Take 16 crystals that contain magnesium. We look for an elastic constant C11 of 219.4 GPa, with a tolerance of 10.0 GPa. We calculate one crystal after another with r2SCAN in the unnamed code.

From earlier calculations, we already know the volume per atom of each candidate. Here they are.

| candidate | structure | volume per atom (Å³) |
|---|---|---|
| Mg2Si | antifluorite | 21.2 |
| MgCdTe2 | P-4m2 | 34.5 |
| CaMgTi2P4 | P4/mmm | 18.0 |
| MgWN2 | P6_3/mmc | 9.7 |
| Mg5ZnS6 | P4/mmm | 17.4 |
| MgSn2Bi2 | R-3m | 30.1 |
| MgGaInO4 | R3m | 11.6 |
| Mg2Sn | antifluorite | 25.8 |
| SrMg2Si2 | P-3m1 | 26.1 |
| Mg2SnO4 | spinel | 11.2 |
| MgSiN2 | I-42d | 10.6 |
| MgZnHgTe3 | P3m1 | 32.6 |
| Mg2Zn2SeS3 | P3m1 | 21.9 |
| MgGaInTe4 | I-4 | 34.1 |
| MgZn2O3 | P3m1 | 11.8 |
| MgBe3 | P-6m2 | 11.6 |

Among crystals that contain magnesium, earlier results link the two properties. A larger volume per atom mostly comes with a lower elastic constant C11. That guides the next choice.

We calculate MgGaInO4 first and get 258.5 GPa.

Above target. We go to MgZn2O3, with its larger volume per atom of 11.8 Å³, and get 223.0 GPa.

That is close enough to the target. This crystal is the one, and it took two runs to find.